### Finding the biaxial strain in the (0001) plane at which Cd2TeSe (R3m) reaches a wanted density

This search targets a density of 5.63 g/cm³ (within 0.01 g/cm³) for Cd2TeSe (R3m), varying the biaxial strain in the (0001) plane. All runs use PET-OMat-S in UPET 0.3.1. Runs can be performed at -3, -1.5, 0 and +1.5 %, but not at any intermediate setting.

A first run at 0 % gives 5.42 g/cm³. The result so far is too low. Since stretching a crystal usually lowers its density, we move to -1.5 %, which gives 5.52 g/cm³.

By a linear estimate the target lies near -3.2 %. The nearest setting we can use is -3 %, which gives 5.62 g/cm³. The run at -3 % gives 5.62 g/cm³ and meets the target, so the search ends after three runs.